Which of these 10 crystals of three elements has a volume per atom of 21.35 Å³, to within 0.80 Å³? To find out, we calculate the volume per atom for one candidate at a time, using PET-OMat-S+D3(BJ) in UPET.

Before we start, it helps to look at the known mean atomic mass of each candidate, listed below.

```
candidate          mean atomic mass (u)
Sn2SeS3 (P3m1)                    68.76
Hg7Se2S5 (R3m)                   123.03
Li7NbO6 (R3)                      16.96
KYS2 (R-3m)                       48.03
In2SbAs (Pmn2_1)                 106.58
Ge2SiN4 (P2_1/m)                  32.77
AlInP2 (P3m1)                     50.94
MgZn3O4 (Cm)                      35.56
CsHgSb (P6_3/mmc)                151.75
HfPtS4 (C2/m)                     83.64
```

Earlier calculations on crystals of three elements show a trend that guides our choice: crystals of this kind with a higher mean atomic mass mostly have a larger volume per atom.

We begin the search with Ge2SiN4. The result is 11.77 Å³. Since the value is too low, a crystal with a higher mean atomic mass is chosen next. This is HfPtS4, with 83.64 u, and it gives 20.04 Å³. From a straight line through the two most recent results, we aim for a mean atomic mass of about 91.70 u. The nearest candidate left is In2SbAs, at 106.58 u, and the calculation gives 31.68 Å³. Here the search stops without a result. If we follow the rule that guided it and look at the values gathered so far, the mean atomic mass we are after should be between 83.64 u and 106.58 u. No untried candidate sits inside those bounds. Of all the crystals we computed in three runs, HfPtS4 came closest, with a value of 20.04 Å³.